Search over biaxial strain in the (001) plane for a target minimum direct gap in ZrHfGe2O8 (I-4)

The following runs, performed with r2SCAN in GPAW, seek the biaxial strain in the (001) plane that brings the minimum direct gap of ZrHfGe2O8 (I-4) to 5.261 eV, with a tolerance of 0.020 eV. Calculations are available only at the following settings: -3, -2, -1 and 0 %.

The search begins at 0 %, where the result is 4.823 eV. At the extreme setting used first, the value was too low. This leaves only the settings on one side to be tried. The run at −2 % gives 5.149 eV. A straight line through the last two runs reaches the target at about −2.7 %. The nearest available setting is −3 %, which gives 5.270 eV. This lies within the tolerance around the target of 5.261 eV, and the search ends after three runs.